# Finding the share of Cu replaced by Co that gives ThCu2 (P6/mmm) a desired lattice parameter a

Calculations with MACE-MPA-0 in MACE are used to determine the share of Cu replaced by Co at which ThCu2 (P6/mmm) reaches a lattice parameter a of 4.3682 Å, allowing a deviation of 0.0050 Å. Calculations are available only at 0, 4.17, 8.33 and 16.67 %, so the answer can be given only in terms of these settings.

The first run, at 8.33 %, gives 4.3560 Å.

Since the result is too low and the direction of change is not yet known, a second run is carried out at 0 %, which yields 4.4013 Å.

A linear estimate based on the last two runs puts the target near 6.1 %. Since the closest setting available is 4.17 %, the run is made there, with a result of 4.3791 Å.

Since the target of 4.3682 Å falls between the results at 4.17 % and 8.33 %, two adjacent settings, and neither is within the tolerance, the search concludes without a match. The nearer of the two is 4.17 %, which gave 4.3791 Å, and a linear interpolation suggests that the target would be reached near 6.1 %.